The task is to find, among 13 crystals that contain tin, the one with a band gap of 3.388 eV within 0.200 eV. Calculations with GLLB-SC in GPAW 26.7.0 treat the candidates one by one. A separate method, PBEsol, supplies the relaxed crystal structures used here.

Below, the table shows the mean atomic mass of each candidate, available beforehand.

| candidate | structure | mean atomic mass (u) |
|---|---|---|
| Na2CdSnSe4 | C2/m | 74.12 |
| Si7Sn3 | Imm2 | 55.27 |
| ZnHgSnSe2S2 | C2 | 86.68 |
| HfTiSn2O6 | P4/mmm | 55.98 |
| Sn3N4 | Fd-3m | 58.88 |
| Si2Ge3Sn | I-4m2 | 65.46 |
| ZnHgSnSe4 | I-4 | 100.08 |
| Si5SnN8 | F-43m | 26.51 |
| MgSnO3 | R32 | 38.20 |
| Ge5SnN8 | I-4 | 42.42 |
| Si5SnC6 | Cm | 27.60 |
| ZrSnSe2S2 | C2 | 72.00 |
| Sn2P2IBr | Cm | 84.36 |

Among crystals that contain tin, a higher mean atomic mass mostly goes with a smaller band gap, according to earlier results. The search uses this to choose candidates.

MgSnO3 comes first and gives 4.731 eV. Too high. A candidate with a higher mean atomic mass follows, namely Sn3N4 at 58.88 u, and yields 1.422 eV. The last two results, joined by a straight line, point to a mean atomic mass of about 46.59 u. Ge5SnN8 (42.42 u) lies nearest and gives 2.652 eV. After three runs, the search stops with no crystal found. The results and the guiding rule give the wanted crystal a mean atomic mass between 38.20 u and 42.42 u, yet none of the untried candidates lies there. Ge5SnN8 comes closest, with 2.652 eV.